For MgZnO2 (R-3m), we search for the biaxial strain in the (0001) plane that gives a minimum direct gap of 2.87 eV within 0.01 eV, calculating each setting with revPBE+D3(BJ) in VASP. Keep in mind that calculations are available only at -1, 0, +1 and +2 %, so the answer has to be one of these settings.

The first run, at 0 %, gives 3.01 eV. Too high. To learn which direction helps, we make a second run at +2 % and obtain 2.87 eV. This is within the tolerance, so the search stops here.